**Selecting a crystal by transverse speed of sound among crystals of space group P-4m2**

The aim is to find, among 12 crystals of space group P-4m2, one with a transverse speed of sound of 2.257 km/s, within 0.060 km/s. Candidates are calculated one at a time with SevenNet-l3i5 in SevenNet. Known values of mean atomic mass for all candidates are as follows.

```
candidate   mean atomic mass (u)
GaInN2                      53.1
Ge3Sn                       84.1
MnBeSe2                     55.5
GaInP2                      61.6
GaInBi2                    150.6
MnFeNi3Pt3                 109.0
CaZn5O6                     38.6
GaAlP2                      39.7
La2O3                       65.2
GaInSb2                    107.0
GaInAs2                     83.6
Gd2O3                       72.5
```

Among crystals of space group P-4m2, a higher mean atomic mass has mostly gone with a lower transverse speed of sound in earlier results. The search uses this as a guide.

Starting with GaInSb2, the transverse speed of sound comes out as 1.663 km/s.

Gd2O3 follows, as its mean atomic mass of 72.5 u is lower and the last result was too low. The result is 2.404 km/s.

Drawing a straight line through the last two results points to a mean atomic mass of about 79.3 u. GaInAs2, with 83.6 u, is nearest among those left and gives 2.227 km/s.

Here the result falls within the tolerance, identifying this crystal as the one looked for.